The aim is to identify which of 12 crystals that contain gallium has a band gap of 1.2 eV, within 0.1 eV. The band gap is calculated for one candidate at a time with optB88-vdW in SIESTA 5.4.2. The crystal structures used here had previously been relaxed with PBEsol.

The mean atomic mass of each candidate is already known and is listed below.

```
candidate,structure,mean atomic mass (u)
Al3GaO6,R3,25
Ga2InAs3,P3m1,80
LaGa2,P6/mmm,93
AlGa2SbAs2,Cm,73
GaIn2P3,P3m1,65
Ga12W,Im-3,79
AlGa3Si4Pb4H4,P3m1,74
MnGa2Ir,P4/mmm,97
Ga3InCu4O8,P-3m1,44
ScGaN2,R-3m,36
Al3Ga2InAs4P2,P1,58
Al2GaIn2P5,Cm,51
```

In earlier results for crystals that contain gallium, the mean atomic mass and the band gap mostly move in opposite directions: a higher mean atomic mass goes with a smaller band gap. This trend is used in selecting the next candidate.

MnGa2Ir was calculated first and yielded 0.0 eV.

To bring the value up, the next pick had a lower mean atomic mass. It was Ga2InAs3, whose mean atomic mass was 80 u, and the result was 0.0 eV.

Being below the target, the result points to a lower mean atomic mass. For GaIn2P3 (mean atomic mass 65 u), the calculation gave 0.6 eV.

A linear estimate from the last two points places the target near a mean atomic mass of 50 u. The closest remaining candidate is Al2GaIn2P5, at 51 u, which yielded 1.6 eV.

Joining the last two results by a straight line, the target corresponds to a mean atomic mass of approximately 57 u. The calculation for Al3Ga2InAs4P2, the nearest remaining candidate at 58 u, gave 1.2 eV.

This crystal reproduces 1.2 eV within the tolerance and is therefore the one that was looked for.